We want the thickness of a film with (100) faces at which SnO2 (rutile) has a mean nearest-neighbour distance of 2.0639 Å, to within 0.0010 Å. The runs use RPBE+D3 in VASP. The available settings are 4.8, 7.2, 9.7 and 12.1 Å. There are no runs at any other setting.

First run, at 4.8 Å: 2.0416 Å. Too low at an extreme setting means the search can only move one way. The next run uses 7.2 Å and returns 2.0566 Å.

That moved toward the target without reaching it. The next run, further on at 9.7 Å, gives 2.0638 Å. That is close enough to 2.0639 Å, within the tolerance, so the search ends after three runs.